The runs below search 13 films with (110) faces for one with an ionisation energy of 6.543 eV, within 0.100 eV. Candidates are taken in turn, and each is calculated with LDA in GPAW. The geometries come from an earlier relaxation with r2SCAN and were kept as they were for the present calculations.

Earlier calculations give the band gap of each candidate, and these values are listed in the following table.

```json
[
  {"candidate": "ZnSe(110)", "crystal structure": "zinc blende", "film": "12.0 Å", "band gap (eV)": 1.55},
  {"candidate": "RbBr(110)", "crystal structure": "rock salt", "film": "7.4 Å", "band gap (eV)": 3.36},
  {"candidate": "AlAs(110)", "crystal structure": "–", "film": "12 Å, As at the surface", "band gap (eV)": 1.02},
  {"candidate": "PbTe(110)", "crystal structure": "rock salt", "film": "13.7 Å", "band gap (eV)": 0.75},
  {"candidate": "GaSb(110)", "crystal structure": "zinc blende", "film": "13.0 Å", "band gap (eV)": 0.36},
  {"candidate": "SnC(110)", "crystal structure": "zinc blende", "film": "5.4 Å, H-capped", "band gap (eV)": 2.23},
  {"candidate": "AgGaS2(110)", "crystal structure": "I-42d", "film": "4.1 Å", "band gap (eV)": 2.40},
  {"candidate": "SiO2(110)", "crystal structure": "rutile", "film": "8.9 Å", "band gap (eV)": 3.64},
  {"candidate": "Pb2TeSe(110)", "crystal structure": "P4mm", "film": "9.5 Å", "band gap (eV)": 0.56},
  {"candidate": "TiCoBi(110)", "crystal structure": "half-Heusler", "film": "8.4 Å", "band gap (eV)": 0.25},
  {"candidate": "CsTlICl(110)", "crystal structure": "P4mm", "film": "13.7 Å", "band gap (eV)": 2.86},
  {"candidate": "HfSnS4(110)", "crystal structure": "Imma", "film": "7.8 Å", "band gap (eV)": 0.75},
  {"candidate": "K2SiF6(110)", "crystal structure": "Fm-3m", "film": "5.7 Å", "band gap (eV)": 6.64}
]
```

The choice of candidates followed a trend seen in earlier results for films with (110) faces, where a larger band gap mostly comes with a higher ionisation energy. Calculating ZnSe(110) first yields an ionisation energy of 5.861 eV. Since the value lies below the target, the search moves to a larger band gap and takes AgGaS2(110) (2.40 eV), which yields 6.521 eV. This crystal is the one that was looked for, and the search stopped here.